Goal: a band gap of 0.863 eV (within 0.050 eV) for MoS2 (R3m), reached by changing the number of layers. Calculations were done with optB86b-vdW in VASP 6.6.1. The structures used here had been relaxed beforehand with PBE+D3(BJ). Runs were only possible at 1, 2, 3 and 4 layers.

The first run, at 3 layers, gave 0.978 eV. Because the value was too high and one run gave no direction, we made a second run at 2 layers. It came out at 1.194 eV.

This moved away from the target. We went to the other side, to 4 layers, and got 0.864 eV. The search ended at 4 layers, where the value of 0.864 eV met the target.